### Finding the strain along [001] under uniaxial stress that gives HfSnO4 (Cmmm) a desired density

Suppose we need the density of HfSnO4 (Cmmm) to be 8.157 g/cm³, within 0.007 g/cm³. Calculations with PBEsol in VASP tell us which strain along [001] under uniaxial stress achieves this. Calculations are available only at the following settings: -2.4, -1.2, 0, +1.2 and +2.4 %.

The search opens with a run at 0 %, which gives 8.122 g/cm³.

The value so far is too low. Since stretching a crystal usually lowers its density, the next setting to try is -1.2 %, which gives 8.155 g/cm³. Since this agrees with 8.157 g/cm³ within the tolerance, the search is complete after two runs.